# Setting the lattice parameter c of HfWSe5 (I4mm) through the pressure

For HfWSe5 (I4mm), the aim is to find the pressure at which the lattice parameter c becomes 12.118 Å, within 0.050 Å. This was done with PET-OMat-S, using UPET. I should say that runs are possible at 0, 1, 2 and 3 GPa and at nothing in between.

Starting at 3 GPa, the result was 11.203 Å. The value so far is too low. Since pressure usually shortens the lattice parameters, the next setting belongs on the side that corrects this, so I tried 2 GPa, which gives 11.592 Å. A straight line through the last two runs reaches the target at about 0.6 GPa. The nearest setting available is 1 GPa, which gave 11.893 Å. Going by a straight line through the last two points, the target should be reached near 0.3 GPa. The nearest available setting, 0 GPa, gave 12.151 Å. With 12.151 Å at 0 GPa, the target is met. In all, this took four runs.